Selecting from crystals that contain manganese by maximum atomic spin moment

We search among 10 crystals that contain manganese for one with a maximum atomic spin moment of 1.81 μB within 0.08 μB, computing one candidate at a time with PBEsol+SOC in VASP 6.6.1. The structures come from a prior relaxation with PBEsol. Earlier calculations give the density of states near the Fermi level for every candidate, as the following table shows.

```
candidate          DOS within 0.2 eV of the Fermi level (states/eV per atom)
MnCoRhGe (F-43m)                                                       0.298
MnAl (CsCl type)                                                       1.054
Mn2PdPt (Pmmm)                                                         0.486
Mn3Ge2Sn (P6/mmm)                                                      0.504
MnFe (R-3m)                                                            1.598
Mn3Ge2Pb (P6/mmm)                                                      0.480
MnGaNiRh (Pmmm)                                                        0.410
Mn3ZnGe2 (P6/mmm)                                                      0.997
BaMn2Pb2 (I4/mmm)                                                      0.414
MnAlGe (P4/nmm)                                                        0.563
```

Among crystals that contain manganese, a higher density of states near the Fermi level has mostly gone together with a smaller maximum atomic spin moment in earlier results, and the search makes use of this. Candidate one is Mn3Ge2Sn, which yields 1.99 μB. The result lies above the target. We move to a higher density of states near the Fermi level and choose Mn3ZnGe2 (0.997 states/eV per atom), which yields 1.66 μB. Too low. Next comes MnAlGe, with a lower density of states near the Fermi level of 0.563 states/eV per atom. We obtain 1.79 μB. This crystal is the one the search looks for, and the search ends after three runs.